The search covers 16 crystals of space group Amm2 and seeks a mean nearest-neighbour distance of 2.687 Å, within 0.040 Å, using PBE in GPAW for one candidate after another.

The table below gives the known mean atomic mass for all candidates.

| candidate | mean atomic mass (u) |
|---|---|
| La2Ga4FeNi | 84 |
| NiPt2Ge2 | 119 |
| Al3CoCuRu | 51 |
| Pd4Si3Ge2 | 73 |
| HfRh3Ir3As4 | 124 |
| Pd4Pt2Ge3 | 115 |
| Ni5CuBi2 | 97 |
| SnPbO3 | 75 |
| Ga4As3P | 67 |
| Al4SbAs3 | 57 |
| CsPbF3 | 79 |
| V2Pd4Si3 | 68 |
| TaNbV2O10 | 38 |
| GeSiO3 | 30 |
| AlIn3SbAs3 | 90 |
| W2SiGe3 | 102 |

The search relies on a trend from earlier results for crystals of space group Amm2: where the mean atomic mass is higher, the mean nearest-neighbour distance is mostly larger as well.

The first result, for Al3CoCuRu, is 2.524 Å. Too low. A candidate with a higher mean atomic mass follows, namely Ga4As3P at 67 u, and yields 2.452 Å. Against the rule of thumb, Ga4As3P lands further from the target. The mean atomic mass is not all that counts. Since the value lies below the target, the search picks AlIn3SbAs3, whose mean atomic mass of 90 u is higher. It gives 2.603 Å. A straight line through the last two results puts the target at a mean atomic mass of about 103 u. Among the remaining candidates, W2SiGe3 comes nearest (102 u) and gives 2.673 Å. With this match, the search concludes after four runs.